Finding the strain along [110] under uniaxial stress that gives SiC (zinc blende) a chosen minimum optical phonon frequency

Here the strain along [110] under uniaxial stress serves as the setting to be tuned. The goal is a minimum optical phonon frequency of 701.7 cm⁻¹ for SiC (zinc blende), within 2.0 cm⁻¹, as calculated with SevenNet-l3i5 in SevenNet 0.13.0. The calculations are available only at the following settings: -3, -1.5, +1.5 and +3 %.

A first calculation is made at +3 %. It yields 664.1 cm⁻¹. The first run was made at an extreme setting. Its result was too low. This left only the settings on one side as candidates. The next choice was -1.5 %, which gave 697.4 cm⁻¹.

The target has not yet been reached in this direction. Continuing to -3 % gives 702.2 cm⁻¹. This value is within the tolerance. The search ends after three runs.